Question: at which shear strain between [0001] and [11-20] does the band gap of SiO2 (P3_221) reach 5.925 eV, within 0.005 eV? Answered with vdW-DF-C09 calculations in SIESTA. Before the calculations, each structure was relaxed using HSE06. Calculations can be done at 0, +1.5, +3 and +4.5 % only.

Starting at 0 %, the result is 6.002 eV. With the first run at one end of the range and its value too high, there is only one direction left to search. +3 % comes next and yields 5.928 eV. That is near enough to 5.925 eV, so the search ends after two runs.